The question here is which of 11 crystals of space group P3m1 that contain bromine has a Fermi velocity of 2.22 ×10⁵ m/s, within 0.08 ×10⁵ m/s. We calculate the Fermi velocity for one candidate at a time with PBE+D3(BJ) in VASP. The table below lists the volume per atom for each candidate, as found in earlier calculations.

| candidate | volume per atom (Å³) |
|---|---|
| NbAsBr | 21.1 |
| Be2BiBr | 22.7 |
| Zn2BiBr | 30.5 |
| ZrTiBr2 | 22.4 |
| InAuAsBr | 30.2 |
| NbBiBr | 24.2 |
| NbBrN | 17.1 |
| VAsBr | 19.4 |
| TaSbBr | 22.9 |
| Zn2SbBr | 28.8 |
| NbPBr | 20.0 |

For crystals of space group P3m1 that contain bromine, earlier results suggest that the volume per atom and the Fermi velocity tend to rise together: a larger volume per atom mostly means a higher Fermi velocity. That guides which candidate to try.

We start with TaSbBr, which gives 5.06 ×10⁵ m/s.

To bring the value down, we choose a crystal with a smaller volume per atom, namely NbBrN (17.1 Å³). The result is 2.13 ×10⁵ m/s.

That is too low. The next candidate, VAsBr, has a larger volume per atom (19.4 Å³) and gives 2.24 ×10⁵ m/s.

So this crystal matches within the tolerance, and the search stops here.